## Crystals with the wurtzite structure with a given band gap

The search seeks, among 12 crystals with the wurtzite structure, one with a band gap of 5.50 eV to within 0.20 eV, calculating each candidate in turn with LDA in Quantum ESPRESSO. Before these calculations, the structures were relaxed with PBE. The table lists the known mean atomic mass of every candidate.

| candidate | mean atomic mass (u) |
|---|---|
| GaN | 41.9 |
| CuCl | 49.5 |
| LiBr | 43.4 |
| LiCl | 21.2 |
| WAs | 129.4 |
| PtSi | 111.6 |
| CdTe | 120.0 |
| WN | 98.9 |
| CuBr | 71.7 |
| AlSb | 74.4 |
| SnC | 65.4 |
| LiI | 66.9 |

For crystals with the wurtzite structure, earlier results indicate that the band gap mostly falls as the mean atomic mass rises: a higher mean atomic mass usually means a smaller band gap. This informs the selection. Calculation begins with LiBr, whose band gap is 4.54 eV. To raise the result, LiCl, with a lower mean atomic mass of 21.2 u, is calculated next: 5.50 eV. It is thus the crystal sought, found after two runs.